# Selection from films that contain iodine by ionisation energy

Which of 13 films that contain iodine has an ionisation energy of 5.97 eV, within 0.08 eV? Candidates are calculated one after another with PBEsol in Quantum ESPRESSO 7.5.

Earlier calculations give the following values of band gap for the candidates.

```
candidate      crystal structure                     film  band gap (eV)
CaICl(111)                     –    8 Å, I at the surface           4.22
Cu2IN(100)                    C2                    4.7 Å           0.38
Mg2AsI(11-20)               P3m1                    6.2 Å           0.80
Cs2ZrI6(111)               Fm-3m                   13.3 Å           1.80
KNa2I3(001)                    –  10 Å, Na at the surface           3.46
CuI(10-10)              wurtzite                    3.6 Å           1.80
Cs5I2Cl3(110)                  –   14 Å, I at the surface           3.32
RbI(001)                       –   8 Å, Rb at the surface           3.81
CsPbI3(010)                 Pnma                    4.8 Å           3.13
BaSrPI(11-20)                R3m                    6.9 Å           0.74
KIO3(010)                 P2_1/m                    6.4 Å           4.02
KI(001)                        –    8 Å, K at the surface           3.75
CsI(001)               rock salt                   11.5 Å           3.95
```

The choice is guided by a trend seen in earlier results for films that contain iodine: the band gap and the ionisation energy mostly rise together.

1. For Mg2AsI(11-20), the first candidate, the ionisation energy comes out as 4.88 eV.
2. The result is too low. Cs2ZrI6(111), whose band gap is larger at 1.80 eV, follows and gives 5.60 eV.
3. Too low. A larger band gap is chosen next, that of CsPbI3(010) (3.13 eV), which yields 6.02 eV.

With three runs made in total, this crystal is identified as the one sought.